**Search over share of In replaced by Al for a given lattice parameter a of ScIn3O6 (R3)**

The runs below seek the share of In replaced by Al at which ScIn3O6 (R3) has a lattice parameter a of 5.3129 Å, within 0.0300 Å. All of them were carried out with MACE-MPA-0 in MACE 0.3.16. Because runs are possible only at 0, 33.3, 50, 83.3 and 100 %, any setting outside this list lies beyond what the data set can address.

A first calculation at 100 % returns 4.9528 Å. The search began at one end of the settings, where the result turned out too low. Only one direction was left open after that, and the following run, at 50 %, gave 5.2403 Å. Drawing a straight line through the two most recent results puts the target at about 37 %. The closest setting that can be used is 33.3 %, which gives 5.3234 Å. That result lies close enough to the target of 5.3129 Å, and no further runs were needed.